The task is to determine at which strain along [111] under uniaxial stress the band gap of CdS (zinc blende) comes to 0.934 eV within 0.006 eV. Each run is a PBEsol calculation in VASP. The setting cannot be varied freely here, because results can be obtained at 0, +1.2, +2.4 and +3.6 % and at no other values.

Our first run is made at 0 %, and it gives 1.008 eV. The value from the first run, made at an extreme setting, is too high. Because no setting lies further out on that side, the search must turn toward the others, and the next run, with +1.2 %, gives 0.975 eV.

Drawing a straight line through the last two results, we expect the target near +2.7 %. We therefore run at +2.4 %, the closest setting available, and obtain 0.936 eV. This falls within the tolerance, and with it the search ends after three runs in all.